We want the Poisson's ratio of HgS (zinc blende) to be 0.3818, give or take 0.0010. The setting we change is the share of Hg replaced by Cd. Each run is a PET-OMAD-S calculation in UPET. Pick from 0, 25, 50, 75 and 100 %. Those are the only settings we can run.

The first run, at 25 %, gives 0.3843. That is too high. One run does not tell us which way to go, so we try a second setting, 0 %. It gives 0.3901. That step went the wrong way. So the next run is at 50 %, on the other side. It gives 0.3779. Neither 25 % nor 50 % gives a result within the tolerance. These two settings sit next to each other, and 0.3818 lies between what they give. So there is no setting left to try. The nearest result comes from 25 %: 0.3843. Joining the two results with a straight line gives about 35 % for the target.